# Finding a chosen Young's modulus among crystals that contain silver

The target is a Young's modulus of 61.5 GPa, within 4.0 GPa. There are 9 crystals that contain silver to choose from. Candidates are calculated one by one, using MACE-MPA-0 in MACE.

Earlier calculations give the volume per atom of each candidate. The table lists them.

| candidate | structure | volume per atom (Å³) |
|---|---|---|
| Ni2AgSn | Heusler | 14.74 |
| InAgAsCl | R3m | 28.91 |
| Co2NiAg | P4/mmm | 12.68 |
| Ag3SbO4 | P-43n | 16.01 |
| ZrCrAgS4 | Imma | 20.83 |
| AlCu2Ag | R3m | 14.48 |
| In3Ag2Au3Pd4 | Imm2 | 17.70 |
| Zn8Ag3Au5 | Pm-3m | 16.10 |
| NiCu2Ag | P4/mmm | 13.21 |

Earlier results cover crystals that contain silver. In them, the Young's modulus is mostly lower where the volume per atom is larger. This helps decide which candidate to try.

The first calculation is for AlCu2Ag. It gives a Young's modulus of 96.7 GPa.

The value is too high. The next crystal, In3Ag2Au3Pd4, has a larger volume per atom: 17.70 Å³. It gives 80.8 GPa.

A straight line through the last two results puts the target at a volume per atom of about 21.61 Å³. Among the crystals left, ZrCrAgS4 comes nearest, at 20.83 Å³. It gives 59.7 GPa.

The search ends here. This crystal is the one sought.